At which biaxial strain in the (110) plane does the density of SiGe (zinc blende) come to 3.85 g/cm³, within 0.01 g/cm³? We determine this with AM05 in SIESTA 5.4.2. The available settings are -1, 0, +1 and +2 %, and no others.

The first run, at +1 %, gives 3.79 g/cm³. The current result is too low. It is known that stretching a crystal usually lowers its density. The search accordingly steps to 0 %, where the value becomes 3.85 g/cm³. This is close enough to the target of 3.85 g/cm³, which ends the search after two runs.